Target for this search: a formation energy of −2.566 eV/atom, within 0.100 eV/atom, among 15 crystals that contain aluminium. The candidates are calculated one by one with PBE in VASP.

The mean nearest-neighbour distance of each candidate is known from earlier calculations and is listed below.

```
candidate    structure  mean nearest-neighbour distance (Å)
CaLiAlHg         F-43m                               2.9905
Ti3AlSi          Pm-3m                               2.4887
Al3Ni2Ru         P-3m1                               2.5262
Al2SiGeO7           Cm                               1.7141
Ti2NbAl8            Cm                               2.7318
AlW6              Fmmm                               2.7292
Mg5Al2            C2/m                               2.8843
ScZr2Al        Heusler                               3.0137
Al4GaSbP4           Cm                               2.4114
Al2Ga5BiO12         R3                               1.9546
AlMo6Si           Pm-3                               2.5283
Ba2AlSbO6       P4/mmm                               2.1571
Al2GaIn5P8        Amm2                               2.4476
AlGaBi2O6           R3                               2.0077
Al5GaAs3P3        Pmm2                               2.4170
```

Earlier results for crystals that contain aluminium show that those with a larger mean nearest-neighbour distance mostly have a higher formation energy. This trend guides the choice of candidates here. The search began with AlW6. Its formation energy came out as 0.008 eV/atom. Too high. Following the rule of thumb, Al2SiGeO7 was chosen next for its smaller mean nearest-neighbour distance of 1.7141 Å, and it gave −2.535 eV/atom. This identifies the crystal in question, and no further candidates were examined.